The question here is which biaxial strain in the (0001) plane brings the strain normal to the plane of CoNi3Si4 (R3) to -0.987 %, within 0.200 %. I ran PBE in the unnamed plane-wave code to find it. The available runs cover -2, -1, +1 and +2 % and nothing in between.

Starting at +2 %, I obtain -1.788 %.

With the value too low, I used what is known from physics: a crystal that is stretched in a plane usually gets thinner across it. That pointed me to +1 %, and the run gave -0.914 %.

That is close enough, so no further runs were needed.

By interpolation between runs, the value would be exactly -0.987 % at about +1.08 %.